Here is how I searched 12 films with (100) faces for an electron affinity of 0.952 eV, within 0.100 eV. The runs used PBE+D3(BJ) in CP2K 2026.2, one candidate at a time. I didn't relax the structures with the method used here. They had been relaxed with PBEsol beforehand. From earlier calculations, the candidates have the following band gaps.

```
candidate        crystal structure    film  band gap (eV)
Mg2Sn3O8(100)                 C2/m   9.9 Å          2.518
SrCa2F6(100)                I4/mmm   5.9 Å          5.432
MgZn5O6(100)                    C2   9.7 Å          1.527
LaTeF(100)                  P4/nmm  10.6 Å          1.288
Zn2HgSe3(100)                 Imm2   8.2 Å          1.337
Al3AsP2(100)                  Imm2   3.9 Å          2.201
Ga2InN3(100)                Cmc2_1  14.9 Å          1.197
GaAlN2(100)                 Pmn2_1   7.9 Å          2.295
In5As2P3(100)                I-4m2   8.4 Å          1.110
K2HgO2(100)                 I4/mmm   3.9 Å          1.830
KLaC2O6(100)                Pmn2_1   7.7 Å          3.285
Si2Ge4Sn3C(100)               Imm2   4.0 Å          0.430
```

For films with (100) faces, earlier results show a clear trend. A larger band gap usually means a smaller electron affinity. So I picked candidates with that in mind. The first candidate was Ga2InN3(100). Its electron affinity came out at 4.843 eV. Too high. Next was SrCa2F6(100), with a larger band gap of 5.432 eV. The result was 0.908 eV. That matches 0.952 eV within the tolerance. This is the one. It took two runs.